## Screening crystals that contain oxygen for a chosen effective hole mass

The task: find which of 9 crystals that contain oxygen reaches an effective hole mass of 0.59 mₑ, within 0.05 mₑ, calculating one candidate at a time with LDA in ABINIT 10.8.3. These calculations use structures previously relaxed with PBE.

Earlier calculations supply the following values of minimum direct gap:

| candidate | structure | minimum direct gap (eV) |
|---|---|---|
| TiSiO4 | P-42_1m | 1.491 |
| PbTiO3 | cubic perovskite | 1.637 |
| ZrHfPb2O6 | P4mm | 2.312 |
| LiYSO | P3m1 | 2.346 |
| NaBiO2 | R-3m | 1.502 |
| NaLiNb2O4 | P-3m1 | 1.585 |
| RbBiO2 | R-3m | 1.551 |
| NaLiV2O4 | P-3m1 | 1.168 |
| LiYSeO | P3m1 | 1.584 |

Among crystals that contain oxygen, a larger minimum direct gap mostly goes with lower values of effective hole mass, according to earlier results. The search uses this.

The first candidate is NaBiO2, with an effective hole mass of 2.49 mₑ. This is above the target. A candidate with a larger minimum direct gap should help, and ZrHfPb2O6 has one, at 2.312 eV. Its result is 0.60 mₑ. This crystal is the one looked for, found after two runs.